## Identifying a crystal with the target band gap among crystals of three elements

Among 8 crystals of three elements, we look for one with a band gap of 6.1 eV within 0.1 eV, calculating candidates one at a time with PBE0 in VASP. Prior to these calculations, the structures were relaxed with PBE. For all candidates, the mean atomic mass is known beforehand and listed below.

```
candidate  structure  mean atomic mass (u)
GaInN2          P3m1                    53
Si3GeO8         P2/m                    24
ZrHfSe4        P-4m2                    98
CaMg7Si4       P-43m                    27
PbBrF         P4/nmm                   102
ScInO3           R32                    42
ZnHgSe2          R3m                   106
Mg6Se5S           Cm                    48
```

Since earlier results for crystals of three elements show that a higher mean atomic mass mostly goes with a smaller band gap, the choice follows this trend.

1. We start with GaInN2, whose band gap comes out as 2.0 eV.
2. Since the result is too low, we turn to a lower mean atomic mass and take CaMg7Si4 (27 u). It gives 1.5 eV.
3. Against the rule of thumb, CaMg7Si4 moved the result away from the target. The mean atomic mass is evidently not the only factor, and the search goes on. A lower mean atomic mass should raise the result, so Si3GeO8 (24 u) is calculated next, giving 6.2 eV.

This is the crystal sought, and the search ends.